# Adjusting the pressure to reach a target lattice parameter c in AlGaO3 (R-3)

Here we search for the pressure that gives AlGaO3 (R-3) a lattice parameter c of 13.19 Å, to within 0.01 Å. The calculations are done with PBEsol, using VASP 6.6.1. Before we look for an answer, keep in mind that calculations can only be run at a fixed set of settings, namely 0, 1.5, 3 and 4.5 GPa.

As a starting point we choose 4.5 GPa, and the calculation gives 13.16 Å. Let us use what we know from physics. The current value is too low, and pressure usually shortens the lattice parameters. That points us toward 1.5 GPa, and the calculation gives 13.23 Å. If we draw a straight line through the last two results, it meets the target at roughly 3.2 GPa. We take the closest available setting, 3 GPa, and get 13.19 Å. This is within the tolerance, so we stop. In total the search needed three runs.